## Which pressure brings LiNbO3 (R3c) to the wanted density?

We look for the pressure at which the density of LiNbO3 (R3c) reaches 4.46 g/cm³, within 0.02 g/cm³, and answer this with PBE calculations in the unnamed code. At present the workflow accepts just the settings -1, 0, 1.8, 9, 30 and 60 GPa.

At 0 GPa, the first calculation yields 4.51 g/cm³. The current value is too high, and pressure raises the density. The next run therefore uses −1 GPa and returns 4.46 g/cm³. The result matches 4.46 g/cm³ within the tolerance, and the search stops after two runs.